Goal: find, among 11 crystals of three elements, a crystal whose minimum direct gap is 1.363 eV within 0.100 eV. Calculations use v2-sregTM in VASP, one candidate at a time. For the structures, a prior r2SCAN relaxation was used.

The mean atomic mass of each candidate is already known and is listed below.

| candidate | mean atomic mass (u) |
|---|---|
| AlGaO3 (R3c) | 28.9 |
| HfSnO3 (R3m) | 69.0 |
| Zn2TeSe (P3m1) | 84.3 |
| YGaO3 (R3c) | 41.3 |
| AlGa3Sb4 (P-43m) | 90.4 |
| Ga3AlAs4 (P-43m) | 67.0 |
| Al5SbAs4 (Imm2) | 55.6 |
| Ca2TeSe (P-6m2) | 71.7 |
| Ga5SbAs4 (Imm2) | 77.0 |
| TiPdGe (half-Heusler) | 75.6 |
| Ta2MoO8 (Cmm2) | 53.3 |

Previous data on crystals of three elements link a higher mean atomic mass to a smaller minimum direct gap in most cases, and that steers which candidate comes next.

The search starts with AlGaO3, whose minimum direct gap comes out at 4.387 eV.

The result lies above the target, so the search moves to a higher mean atomic mass. TiPdGe, at 75.6 u, gives 1.502 eV.

The linear estimate from the last two results is a mean atomic mass of about 77.9 u. Of the crystals left, Ga5SbAs4, at 77.0 u, is nearest, and it gives 0.480 eV.

Result of this search: none. From the three runs and the rule that steered them, the wanted crystal should have a mean atomic mass of at least 75.6 u and at most 77.0 u. Checking the untried candidates turned up none in that range. Of the results obtained, the closest was TiPdGe's, 1.502 eV.